Search among crystals of three elements for a target formation energy

Which of 12 crystals of three elements has a formation energy of -0.64 eV/atom, within 0.08 eV/atom? Formation energy is calculated for one candidate at a time with PBE+U in VASP. Values of the volume per atom, known from earlier calculations, are:

| candidate | volume per atom (Å³) |
|---|---|
| MnCu2F6 (P2_1/c) | 12.53 |
| Eu5Ni2B6 (R-3m) | 17.34 |
| Eu2Mg3Sb4 (Cmce) | 27.64 |
| Gd2Ru4Ge5 (Cmcm) | 19.36 |
| Fe2Cu2O3 (I4_1/amd) | 13.40 |
| Gd3Ag4Si6 (I4/mmm) | 19.47 |
| YCrF7 (P2_1) | 14.52 |
| V4GeO7 (P6_3) | 11.54 |
| Rb2Co4O7 (C2/m) | 11.99 |
| VCr3O6 (R3) | 10.38 |
| CoCu6O4 (P4_2/nmc) | 12.10 |
| KCo3F10 (Pma2) | 12.56 |

For crystals of three elements, earlier results indicate that the formation energy is mostly higher where the volume per atom is larger. Candidates are selected accordingly. For YCrF7, the first candidate, the calculation gives -3.48 eV/atom. Since the value is below the target, Eu2Mg3Sb4 is chosen for its larger volume per atom (27.64 Å³). Result: -0.69 eV/atom. Search complete: this crystal meets -0.64 eV/atom.